To identify which of 9 crystals that contain aluminium reaches a minimum direct gap of 2.61 eV within 0.10 eV, the minimum direct gap is calculated candidate by candidate with rSCAN as implemented in VASP 6.6.1. The calculations were carried out on structures that had already been relaxed with PBE.

Known values of the mean atomic mass for the candidates are collected in the following table.

| candidate | structure | mean atomic mass (u) |
|---|---|---|
| YScAl2Ga4N8 | I-4m2 | 36.2 |
| Al3GaIn2N6 | P3m1 | 38.7 |
| NaAlH4 | I-4m2 | 9.0 |
| LaYAl2O6 | Imm2 | 37.8 |
| AlGa4P5 | I-4m2 | 46.1 |
| Y3Al2InN6 | P3m1 | 43.3 |
| KAlH4 | I-4m2 | 11.7 |
| RbAlH4 | I-4m2 | 19.4 |
| Al2In3BP6 | Cm | 49.6 |

The choice of candidates was guided by earlier results for crystals that contain aluminium, according to which those with a higher mean atomic mass mostly show a smaller minimum direct gap.

The first crystal examined is Al3GaIn2N6, and its minimum direct gap is 1.16 eV. The result lies below the target. Accordingly, YScAl2Ga4N8, whose mean atomic mass of 36.2 u is lower, is calculated next and gives 2.62 eV. This crystal meets the target within the tolerance and is thus the one being looked for.